Among 14 indium-doped crystals that contain sulfur, one with a maximum gap near the Fermi level of 1.409 eV, within 0.060 eV, is sought. Candidates are calculated one at a time with r2SCAN+rVV10 in the unnamed code.

Earlier calculations supply the following values of change in volume per atom:

```
candidate   crystal structure                      defect  change in volume (%)
CuSbS2                   Pnma  In-doped, cell of 32 atoms                  -0.5
PtS2                CdI2 type  In-doped, cell of 27 atoms                  -0.1
BeCd3Se2S2               Cmm2  In-doped, cell of 32 atoms                   4.2
Ga2S3                    P6_1  In-doped, cell of 30 atoms                   1.9
AlAgHg2S4               I-42m  In-doped, cell of 32 atoms                   0.9
Cu2SiS3                    Cc  In-doped, cell of 36 atoms                   2.4
AgGaS2                  I-42d  In-doped, cell of 32 atoms                   1.7
Pb3TeSeS                 P3m1  In-doped, cell of 24 atoms                  -1.1
BaBBiS4                   P-1  In-doped, cell of 42 atoms                   1.7
Hf2SnSe3S3               P3m1  In-doped, cell of 36 atoms                  -1.0
Zn2Cd2SeS3                R3m  In-doped, cell of 32 atoms                   1.1
GeSnSeS                    Pm  In-doped, cell of 32 atoms                   0.3
Cu2ZnSnS4              Pmn2_1  In-doped, cell of 32 atoms                   0.0
PdS                    P4_2/m  In-doped, cell of 32 atoms                   2.2
```

The choice is guided by earlier results for indium-doped crystals that contain sulfur: where the change in volume per atom is larger, the maximum gap near the Fermi level is mostly larger as well. The first result, for In-doped PdS, is 0.241 eV. The value is too low, so In-doped BeCd3Se2S2 is tried next for its larger change in volume per atom of 4.2 %. It gives 1.427 eV. Being close enough to 1.409 eV, this crystal ends the search.